## Selection by volume per atom within a set of crystals that contain hafnium

Using PBE in VASP, we calculated the volume per atom for one candidate at a time in order to find which of 15 crystals that contain hafnium reaches 24.77 Å³ within 0.70 Å³. The candidates and their known mean atomic masses are listed in the table below.

```
candidate,structure,mean atomic mass (u)
CsRbHfCl6,F-43m,67.7
HfV4Bi9,P4/n,161.6
ZrHf2Pb3O9,P-3m1,80.9
Hf3Rh3SiGe2,P-6,113.1
HfSnSe4,Cmmm,102.2
HfGe3O8,C2/m,43.7
ZrHf2O6,C222,60.5
CaHfTa2O8,P2,59.0
HfNbC2,Pmmn,73.9
Mg4Hf2SiSnN8,P1,44.6
HfTiO4,R-3m,48.4
HfMn6Si6,P6/mmm,52.0
Hf4TiCN4,R3m,83.0
HfTi6N7,C2/m,40.3
SrHfAl2O6,P-3m1,41.6
```

Among crystals that contain hafnium, earlier results show that a higher mean atomic mass generally goes with a larger volume per atom. This trend guided the choice of candidates. We began with Hf4TiCN4, for which the volume per atom was calculated to be 11.45 Å³. Since the value was too low, HfV4Bi9 was calculated next, its mean atomic mass of 161.6 u being higher. The result was 25.12 Å³. This crystal thus satisfies the target of 24.77 Å³ and concludes the search.